# Which of the crystals of three elements has the effective electron mass I was after

I wanted to find, among 10 crystals of three elements, one with an effective electron mass of 0.58 mₑ give or take 0.03 mₑ. Each candidate was calculated in turn with LAK in VASP. The crystal structures come from a prior r2SCAN relaxation. Earlier calculations give the minimum direct gap of each candidate, listed in the table below.

| candidate | structure | minimum direct gap (eV) |
|---|---|---|
| Si4Ge5Sn | Cm | 1.050 |
| Zn4HgTe5 | I-4 | 1.445 |
| Ge5SnN8 | Pm | 2.430 |
| Ti2Pb3O7 | I4/mmm | 2.440 |
| GaInAs2 | Pmn2_1 | 0.796 |
| Si5GeN8 | Cc | 5.296 |
| AlBAs2 | I2_12_12_1 | 1.559 |
| HfGeO4 | P321 | 4.417 |
| HfTi3O8 | C222 | 2.829 |
| K3I2Cl | P-3m1 | 4.262 |

In earlier results for crystals of three elements, the ones with a larger minimum direct gap mostly had a larger effective electron mass, which is what I used here.

The first candidate is Zn4HgTe5, and its effective electron mass comes out as 0.10 mₑ. That is too low. The next candidate has a larger minimum direct gap. It is HfGeO4, at 4.417 eV, and it gives 0.56 mₑ. That matches 0.58 mₑ, so this is the crystal I was after, found in two runs.